The ionisation energy of GaP (zinc blende) is to be brought to 5.228 eV, within 0.005 eV, by adjusting the thickness of a film with (110) faces. Each run is a PBE+D3 calculation in SIESTA. Structural relaxation had been carried out earlier with PBE. The settings open to calculation are restricted to 5.8, 7.8, 9.7 and 11.7 Å.

Starting at 9.7 Å, one obtains 5.174 eV. Since the result is too low and its trend with the setting is not yet known, a further run follows at 5.8 Å, with 5.274 eV.

With the target between the values for 5.8 Å and 9.7 Å, the next calculation is made at 7.8 Å, yielding 5.225 eV. That result lies within the tolerance, and the search is complete.